# Tuning the change in volume per atom of NbN (NiAs type) by pressure

The aim is to determine at which pressure the change in volume per atom of NbN (NiAs type) reaches −1.5 %, within 0.2 %. This is addressed with calculations at the PBE level in VASP 6.6.1. Calculations are available only at 5, 10, 15 and 20 GPa.

The first run, at 15 GPa, gives −4.2 %. Since the result falls short of the target and the direction of the dependence is not yet known, a further run follows at 5 GPa. The result there is −1.5 %. The value is thus close enough to the target of −1.5 %, and the search concludes.